# Which of the crystals that contain sulfur reaches the wanted effective electron mass?

Among 10 crystals that contain sulfur, we look for an effective electron mass of 0.691 mₑ, within 0.020 mₑ. One candidate at a time, PBEsol calculations in VASP 6.6.1 give the effective electron mass.

The following table gives the band gap of the candidates, taken from earlier calculations.

```
candidate      structure  band gap (eV)
Zn8Te4SeS3         I-4m2          0.876
Zn6TeSe3S2            P2          0.475
Mg4Te2SeS           Pmm2          1.713
Zn4Cd6TeSe3S6         P1          0.911
AlInS3              C2/m          1.007
YAlS3               R-3c          1.331
Na4SeSO8            F222          3.653
ZnAgPS4              I-4          2.304
Mg3Zn2CdS6            C2          2.345
AlInS2              C2/c          0.362
```

We choose candidates using a trend from earlier results for crystals that contain sulfur: where the band gap is larger, the effective electron mass is mostly larger.

Our first calculation, for YAlS3, yields 0.663 mₑ. We need a higher result, so we take ZnAgPS4, with a larger band gap of 2.304 eV. The calculation gives 0.361 mₑ. Contrary to the rule of thumb, the value for ZnAgPS4 lies further off, so the band gap is not the whole story. Since the value is too low, we try Na4SeSO8, which has a larger band gap (3.653 eV). It gives 0.680 mₑ. This crystal meets the target of 0.691 mₑ, so the search ends after three runs.